**LiCoO2 (R-3m): setting the longitudinal speed of sound by pressure**

The task for LiCoO2 (R-3m) is to find the pressure that brings its longitudinal speed of sound to 7.61 km/s, within 0.07 km/s, using PBEsol calculations in VASP. Of all possible settings, only 0, 5, 10 and 15 GPa can be used in a run.

First run at 0 GPa: 7.42 km/s. Undershoot on run one, taken at the limit of the settings. Moving inward to 10 GPa, the value is 8.04 km/s. A straight line through the last two runs reaches the target near 3.1 GPa. The nearest available setting is 5 GPa, which gives 7.76 km/s. Closing this search with no hit. Best result is 7.76 km/s from 5 GPa. The target, 7.61 km/s, falls between the results for the adjacent settings 0 GPa and 5 GPa, and a straight line between them would reach it near 2.8 GPa.